The question is at which biaxial strain in the (0001) plane the mean nearest-neighbour distance of KYS2 (R-3m) comes to 2.8858 Å, within 0.0020 Å. The runs use PW91 in VASP 6.6.1. The choice of setting is limited to -1.5, -0.75, 0, +0.75 and +1.5 %.

Start at 0 %. The run gives 2.8782 Å. The value is too low. We know that stretching a crystal usually moves its atoms apart. So we move to +1.5 %. The result is 2.8956 Å.

A straight line through the last two runs reaches the target at about +0.66 %. The nearest available setting is +0.75 %. It gives 2.8869 Å. This lies within the tolerance. The search is complete after three runs.